# Selecting from crystals that contain gallium by density

Among 10 crystals that contain gallium, we look for a density of 5.405 g/cm³, to within 0.090 g/cm³, running PBEsol in GPAW 26.7.0 for one candidate after another. Listed below: the known mean atomic mass of all candidates.

```
candidate            mean atomic mass (u)
Ga3Te4 (Fd-3m)                      102.8
Y2GaAs3 (P-6m2)                      78.7
AlGaTeS2 (P4_3)                      57.7
GaCuTeS (R3m)                        73.2
Ga3AlAs4 (P-43m)                     67.0
BaGaAg2 (R-3m)                      105.7
AlGa2N3 (I-4m2)                      34.7
Al3GaSb4 (Amm2)                      79.7
Ga2Tl2TeSe2S (Fmm2)                 108.2
GaAgTeS (R3m)                        84.3
```

Among crystals that contain gallium, earlier results show that a higher mean atomic mass mostly goes with a higher density, and the choice follows this.

The first candidate is Ga3Te4, and its density comes out as 6.072 g/cm³.

Since the result exceeds the target, GaAgTeS follows, with a lower mean atomic mass of 84.3 u, and yields 5.463 g/cm³.

This is the crystal that was looked for. It meets 5.405 g/cm³, and the search needed two runs.